Calculations with PBEsol in VASP are used to locate the share of Sn replaced by Si at which the shear modulus of SnO2 (rutile) equals 95.9 GPa to within 2.0 GPa. Runs are available only at 0, 25, 50, 75 and 100 %.

At 100 %, the starting point, the result is 211.3 GPa. The first result, obtained at the outermost setting, exceeds the target. All remaining settings therefore lie in one direction, and the next run, with 75 %, gives 149.6 GPa. The last two results, joined by a straight line, point to about 53 %. We run the nearest available setting, 50 %, and obtain 95.0 GPa. This meets the target of 95.9 GPa within the allowed deviation. No further runs are needed.

For reference, the runs are listed below in the order performed.

| share replaced (%) | shear modulus (GPa) |
|---|---|
| 100 | 211.3 |
| 75 | 149.6 |
| 50 | 95.0 |